# Strain along [0001] under uniaxial stress as a control of the density in Sb2Te2Se (R-3m)

This section locates, by LDA calculations in CP2K 2026.2, the strain along [0001] under uniaxial stress for which the density of Sb2Te2Se (R-3m) equals 6.441 g/cm³ within 0.009 g/cm³. Calculations are available only at 0, +1.2, +2.4 and +3.6 %.

The first run, at 0 %, gives 6.506 g/cm³. The value so far is too high. Since stretching a crystal usually lowers its density, the next run used +1.2 %, which gave 6.462 g/cm³.

The last step moved in the right direction but not far enough, so the next run is at +2.4 %, further on. It gives 6.417 g/cm³. The target of 6.441 g/cm³ lies between the results for +1.2 % and +2.4 %, which are neighbouring settings, but neither is within the tolerance. The closer one is +1.2 %, with 6.462 g/cm³. Linear interpolation between the two reaches the target at about +1.8 %.